The strain along [110] under uniaxial stress at which the uniaxial stress of Cr3Ir (Pm-3n) comes to -4.895 GPa, within 0.400 GPa, is sought. Calculations were performed with r2SCAN in VASP. No settings other than -1.6, -0.8, +0.8 and +1.6 % were considered in the calculations.

The search is started at +1.6 %, where 4.098 GPa is obtained. The next run used +0.8 %, which gave 2.163 GPa. This setting was chosen on the side indicated by physics, since more stretching needs more tensile stress and the preceding value was too high. The target is estimated at about -2.12 % by a straight line through the two latest runs. The nearest setting that can be used is -1.6 %, and it gives -4.754 GPa. The deviation from the target is within the tolerance. The search was therefore closed.